For SrNbO3 (cubic perovskite), which biaxial strain in the (001) plane gives a strain normal to the plane of 0.333 %, to within 0.060 %? Calculations with PBE, run in GPAW, will tell us. The runs are restricted to -1, -0.5, +0.5 and +1 %, and no other settings can be used.

At +0.5 %, the first calculation gives −0.313 %.

Our value is too low. It is known that a crystal that is stretched in a plane usually gets thinner across it, so the search continues with −0.5 %. This gives 0.323 %.

This is within the tolerance, so the search stops here.